# Searching crystals that contain aluminium for a target band gap

Which of 11 crystals that contain aluminium has a band gap of 1.01 eV, within 0.08 eV? We calculate the band gap one candidate at a time with r2SCAN in VASP 6.6.1. The geometries come from an earlier relaxation with PBE. We already have the mean atomic mass for all candidates, as listed below.

```
candidate     structure  mean atomic mass (u)
Al2In2SbAsP2         Pm                 67.78
Al3FeCo4         P4/mmm                 46.57
AlFe2BiO6            R3                 44.36
Al2B2PN3             Cm                 18.57
Al2Ga2InAs5          Cm                 68.28
AlNiIrRu            R3m                 94.74
Al2Ga2BP5           R3m                 35.91
YAl2P            P6_222                 43.46
YAl2GaO6             R3                 30.86
LaYAl2Si2          Imm2                 56.32
Al4C3              R-3m                 20.57
```

Earlier results for crystals that contain aluminium show that those with a higher mean atomic mass mostly have a smaller band gap, which helps choose where to look next.

Our first calculation is for AlNiIrRu and gives 0.00 eV. Too low a value calls for a lower mean atomic mass. The candidate Al2Ga2InAs5, with 68.28 u, is calculated next and gives 1.01 eV. That matches the target of 1.01 eV, and the search ends after two runs.